### Choice of a crystal among crystals that contain zinc by band gap

The task is to find, among 8 crystals that contain zinc, one with a band gap of 0.83 eV within 0.06 eV. Candidates are calculated one by one with LDA in GPAW 26.7.0. Relaxation of the crystal structures was done first, with PBE.

The table lists the known mean atomic mass of every candidate.

```
candidate,mean atomic mass (u)
ZnWO4 (P2/c),52.2
Zn5Hg3S8 (P3m1),74.1
Zn5Ge (R32),66.6
ZnIn2GeO6 (R-3),46.4
MgZnSeS (P3m1),50.2
ZnTe (zinc blende),96.5
ZnGeSn2O4 (Cm),54.9
Zr2ZnPt (P4mm),110.7
```

The search is guided by a trend seen in earlier results for crystals that contain zinc: where the mean atomic mass is higher, the band gap is mostly smaller.

Starting with ZnWO4, the result is 2.74 eV.

This is too high, so the next candidate has a higher mean atomic mass: ZnTe, at 96.5 u. It gives 0.86 eV.

The result lies within the tolerance, so this crystal is the one sought. The search took two runs.